Searching crystals of space group C2/m that contain oxygen for a chosen density

This search goes through 11 crystals of space group C2/m that contain oxygen to find one with a density of 7.2 g/cm³, within 0.2 g/cm³. The density is calculated with LDA in CP2K 2026.2, one candidate at a time. As a starting point, the known mean atomic mass of every candidate is listed in the table below.

| candidate | mean atomic mass (u) |
|---|---|
| ZnCd2O3 | 56.37 |
| GaInCu2O4 | 46.95 |
| Sc2Ti2O7 | 27.06 |
| In4GeO8 | 50.76 |
| Al4GeO8 | 23.73 |
| Bi4PIO4 | 105.78 |
| ScIn3Cu4O8 | 48.22 |
| AlGaO3 | 28.94 |
| Bi4SbIO4 | 114.86 |
| MgTiO3 | 24.03 |
| Bi4AsIO4 | 110.17 |

What do earlier results for crystals of space group C2/m that contain oxygen tell us? Mostly, a higher mean atomic mass goes together with a higher density, and we will let this guide the choice.

As a first try, Bi4PIO4 gives 9.2 g/cm³. That is too high, so next is a crystal with a lower mean atomic mass: In4GeO8, at 50.76 u. It gives 6.5 g/cm³. Using a straight line through the two latest results, the estimate is a mean atomic mass of about 65.02 u. Of the candidates left, ZnCd2O3 (56.37 u) is closest, and its result is 7.3 g/cm³. Here we have found the crystal we wanted, after three runs.